### Which biaxial strain in the (0001) plane gives InSbTe2Se (R3m) the density we want

For InSbTe2Se (R3m), I look for the biaxial strain in the (0001) plane at which the density comes to 6.70 g/cm³, within 0.02 g/cm³, using PET-MAD-S 1.6+D3(BJ) in UPET 0.3.1. I can run the calculations at -4.5, -3, -1.5 and 0 % and at no other settings.

I start at 0 % and get 6.38 g/cm³. The value so far is too low. Since stretching a crystal usually lowers its density, I move to -1.5 %, which gives 6.47 g/cm³. From the last two runs, a linear estimate gives about -5.3 %. The nearest available setting is -4.5 %, and there I get 6.71 g/cm³. That is within the tolerance, and the search stops here.

The table below lists all the runs I describe above, in the order I ran them.

<table>
<tr><th>strain (%)</th><th>density (g/cm³)</th></tr>
<tr><td>0</td><td>6.38</td></tr>
<tr><td>-1.5</td><td>6.47</td></tr>
<tr><td>-4.5</td><td>6.71</td></tr>
</table>